# Adjusting the pressure to reach a set lattice parameter c in Nb2WMo (Pmm2)

At which pressure does the lattice parameter c of Nb2WMo (Pmm2) come to 8.9700 Å, within 0.0100 Å? This was determined from PBE calculations performed in VASP. Runs are available at 0, 4, 8, 12 and 16 GPa and at no other settings.

The search started at 0 GPa, where the value obtained was 9.1682 Å. The value obtained so far was too high. Since pressure usually shortens the lattice parameters, the next run used 4 GPa, which gave 9.1138 Å. A straight line through the last two points reaches the target at about 14.6 GPa. The nearest available setting is 16 GPa, which gave 8.9734 Å. With this value inside the tolerance, the search was concluded.